Calculations with SevenNet-0 in SevenNet are carried out on 10 crystals of space group F222, one at a time, to find one with a bulk modulus of 128.50 GPa, within 3.00 GPa.

The following table gives the formation energy of each candidate, taken from previous calculations.

```
candidate	formation energy (eV/atom)
TiNbGe4	-0.427
ZrVGe4	-0.352
TiVGe4	-0.335
LuVGe4	-0.277
TiMoSi2Ge2	-0.426
HfCoNiSi2	-0.789
TiWSi2Ge2	-0.377
ScVGe4	-0.341
TiVSi4	-0.532
TiNbSi4	-0.589
```

The selection of candidates is guided by earlier results for crystals of space group F222, in which a higher formation energy mostly goes with a lower bulk modulus.

TiMoSi2Ge2 is taken as the first candidate. The calculated bulk modulus is 158.99 GPa.

This is too high, so a crystal with a higher formation energy is chosen next: TiVGe4, with a formation energy of -0.335 eV/atom. It gives 127.49 GPa.

The value agrees with the target of 128.50 GPa within the tolerance, so this crystal is the one being looked for.